At which strain along [001] under uniaxial stress does the mean nearest-neighbour distance of CsKSnCl6 (F-43m) reach 2.7432 Å, within 0.0004 Å? We answer this with calculations using MACE-MPA-0 in MACE. The runs are limited to -2.4, -1.6, -0.8 and 0 %.

We begin with -2.4 %. This gives 2.7405 Å. The result so far is too low. We know that stretching a crystal usually moves its atoms apart. So the next run uses -1.6 %. It gives 2.7431 Å. The result agrees with 2.7432 Å within the tolerance. The search ends after two runs.